The task is to find the thickness of a film with (010) faces that brings the mean nearest-neighbour distance of Al3Ag (R-3m) to 2.7717 Å, within 0.0020 Å. Each run is a calculation with EAM in LAMMPS 22 Jul 2025. Calculations are available only at the following settings: 4.3, 5.8, 7.2 and 8.7 Å.

The first setting is 4.3 Å. It gives 2.7600 Å. The value from the first run is too low. That run used the outermost setting, so nothing lies further in that direction. We therefore turn to 7.2 Å, and obtain 2.7791 Å. The target lies between the results at 4.3 Å and 7.2 Å. The next run is therefore at 5.8 Å, between the two. It gives 2.7715 Å. This is within the tolerance. No further run is needed.